## Search for a target Young's modulus among crystals of four elements

We looked for a Young's modulus of 37.51 GPa, within 3.00 GPa, among 15 crystals of four elements. One candidate at a time was calculated with PBE+D4 in CP2K 2026.2.

Earlier calculations provide the mean nearest-neighbour distance for every candidate. These values are given in the following table.

```
candidate   structure  mean nearest-neighbour distance (Å)
NaSrIn3P4       P-43m                               2.6636
Al3GaSb3P        Amm2                               2.5193
BaInIO2          Cmcm                               2.4873
Al3SbAsP           Cm                               2.4308
Zn3HgSe2S2       P3m1                               2.4176
In3SbAsP           Cm                               2.6240
Al4TeSe2S        P3m1                               2.4744
Li2CdSiSe4        I-4                               2.4012
In4TeSe2S        P3m1                               2.6869
In4SbAsP2       P-4m2                               2.6244
Al6Sb2As3P         Cm                               2.4549
CdHgTeS          Pmm2                               2.6443
AlBBiAs          P3m1                               2.2606
NaCaIn3P4       P-43m                               2.6555
AlGaTeSe         P3m1                               2.5281
```

In earlier results for crystals of four elements, crystals whose mean nearest-neighbour distance is larger mostly have a lower Young's modulus. We rely on this trend when selecting candidates.

1. The first calculation, for AlGaTeSe, gave 50.09 GPa.
2. Since the value was above the target, we chose a crystal with a larger mean nearest-neighbour distance. The choice was In3SbAsP, at 2.6240 Å, which gave 63.90 GPa.
3. In3SbAsP did not follow the rule of thumb, since its result lay further from the target. The mean nearest-neighbour distance is thus only a partial guide. To lower the result, the next candidate needed a larger mean nearest-neighbour distance. In4TeSe2S, with 2.6869 Å, gave 37.56 GPa.

It is therefore the crystal that was looked for. The search required three runs.